At which biaxial strain in the (0001) plane does the minimum optical phonon frequency of TaP (WC type) reach 320.2 cm⁻¹, within 0.7 cm⁻¹? This was determined by PBE calculations in VASP 6.6.1. The setting may take the values -1.2, 0, +1.2 and +2.4 % and no others.

Starting at 0 %, the calculation returns 330.4 cm⁻¹. A second run at -1.2 % is needed to find the direction, since the value so far is too high. It returns 333.9 cm⁻¹. The last step went in the wrong direction, so the next run is made on the other side, at +1.2 %, giving 326.0 cm⁻¹. From a linear estimate based on the last two runs, about +3.0 % is expected to give the target. The calculation is therefore run at +2.4 % and returns 320.6 cm⁻¹. This result is close enough to the target, within the stated tolerance, and the search ends at this point.